So here's the problem: for TiNiSiGe (Pm), what biaxial strain in the (001) plane gives a volume per atom of 14.139 Å³, to within 0.020 Å³? We'll work it out with PBEsol calculations in VASP. The set of possible runs is limited to -0.8, 0, +0.8 and +1.6 %.

Starting at +0.8 %, the result is 14.039 Å³.

The value so far is too low. We know that stretching a crystal usually gives it more volume, so the next setting should lie on the side that corrects this. That points to +1.6 %, which gives 14.149 Å³. That meets the target of 14.139 Å³ within the tolerance. The search took two runs in total.